Among 10 films that contain fluorine, we look for one with an ionisation energy within 0.1 eV of 7.4 eV. Calculations with PBEsol+D3(BJ) in SIESTA are run for one candidate at a time. For each candidate the mean nearest-neighbour distance is already known from earlier calculations:

| candidate | crystal structure | film | mean nearest-neighbour distance (Å) |
|---|---|---|---|
| LaAgF4(11-20) | R-3m | 6.2 Å | 2.33 |
| LuOF(0001) | R-3m | 6.2 Å | 2.24 |
| ZnHgF4(100) | Cmmm | 10.5 Å | 2.08 |
| RbLaF4(11-20) | R-3m | 4.2 Å | 2.35 |
| LaOF(0001) | R-3m | 13.4 Å | 2.43 |
| KSbF6(001) | Fm-3m | 9.0 Å | 2.01 |
| SrF2(111) | fluorite | 10.0 Å | 2.47 |
| RbF(001) | rock salt | 8.4 Å | 2.75 |
| RbAgF2(001) | – | 11 Å, Ag at the surface | 2.48 |
| RbKF2(001) | – | 11 Å, K at the surface | 2.66 |

In films that contain fluorine, as earlier results show, the ionisation energy is mostly lower where the mean nearest-neighbour distance is larger. This points to which candidate to take.

The search starts with RbKF2(001), which gives 5.8 eV.

Since the value is too low, we choose RbLaF4(11-20), whose mean nearest-neighbour distance is smaller, at 2.35 Å. Its result is 7.0 eV.

From a straight line through the two latest results, we expect the target near a mean nearest-neighbour distance of 2.25 Å. The nearest remaining candidate is LuOF(0001), with 2.24 Å, which gives 6.4 eV.

The rule of thumb fails for LuOF(0001), whose result moved away from the target. So the mean nearest-neighbour distance is not the whole story. We continue the search. Since the value is too low, we choose ZnHgF4(100), whose mean nearest-neighbour distance is smaller, at 2.08 Å. Its result is 7.4 eV.

This is the crystal we were looking for, so the search ends here.